Candidates: 12 crystals that contain germanium. Target: a minimum direct gap of 2.0 eV, within 0.1 eV. Method BLYP, code VASP, one candidate per run. The crystal structures had been relaxed beforehand with PBE.

Each candidate's mean atomic mass is available in advance, as listed here.

| candidate | structure | mean atomic mass (u) |
|---|---|---|
| Si2Ge | C2/c | 42.9 |
| Ge3N4 | P31c | 39.1 |
| SiGeN2O | Cm | 28.9 |
| Hf4SiGeSn2O16 | Pmmm | 54.5 |
| GeO2 | I-4m2 | 34.9 |
| HfTi2GeO8 | P422 | 39.6 |
| GeSnTeS | Cm | 87.8 |
| In2Ge2O7 | C2/m | 44.3 |
| Si3Ge | Imm2 | 39.2 |
| SiGe | Cm | 50.4 |
| Si3Ge3N8 | P-6 | 29.6 |
| HfGeO4 | Cmmm | 52.5 |

Trend from earlier results, limited to crystals that contain germanium: higher mean atomic mass, mostly smaller minimum direct gap. Candidates are picked accordingly. Run 1 is SiGe. Its minimum direct gap is 1.1 eV. The result falls short of the target. Next is a crystal with a lower mean atomic mass, Ge3N4 (39.1 u), which gives 2.1 eV. It matches the target of 2.0 eV. Search complete after two runs.